## Which of the crystals that contain thallium had the effective hole mass we wanted

The question was which of 10 crystals that contain thallium had an effective hole mass of 0.80 mₑ, within 0.05 mₑ. We calculated the effective hole mass one candidate at a time, with PBE in Quantum ESPRESSO. The table below gave the band gap for every candidate, taken from earlier calculations.

| candidate | band gap (eV) |
|---|---|
| RbTlF4 (P4/mbm) | 2.2 |
| TlReS4 (I4_1/amd) | 0.8 |
| ScTlS2 (P6_3/mmc) | 0.9 |
| KTlBr2 (P-3m1) | 3.2 |
| CsTlBr2 (P-3m1) | 3.1 |
| NbTl3Se4 (I-43m) | 2.1 |
| CsTlHBr (P4mm) | 1.8 |
| Tl3AsSe3 (R3m) | 0.8 |
| LiTlF4 (R-3m) | 2.5 |
| TlBr (zinc blende) | 2.9 |

We relied on a trend from earlier results for crystals that contain thallium: a larger band gap mostly came with a larger effective hole mass. The first candidate was CsTlBr2, and its effective hole mass came out as 1.65 mₑ. With the result above the target, we chose LiTlF4, which had a smaller band gap at 2.5 eV, and got 4.48 mₑ. LiTlF4 broke the rule of thumb and moved away from the target, so more than band gap was at play. The search went on. To bring the value down, the next pick had a smaller band gap. It was Tl3AsSe3, whose band gap was 0.8 eV, and the result was 0.47 mₑ. A straight line through the last two results put the target at a band gap of about 0.9 eV. Of the crystals left, ScTlS2 came nearest, with 0.9 eV, and it gave 0.34 mₑ. Against the rule, ScTlS2 ended up further from the target, a reminder that band gap was not everything. We carried on. Since the result was below the target, we moved to a larger band gap and took CsTlHBr (1.8 eV), which gave 0.78 mₑ. This was the crystal we wanted, so we stopped there.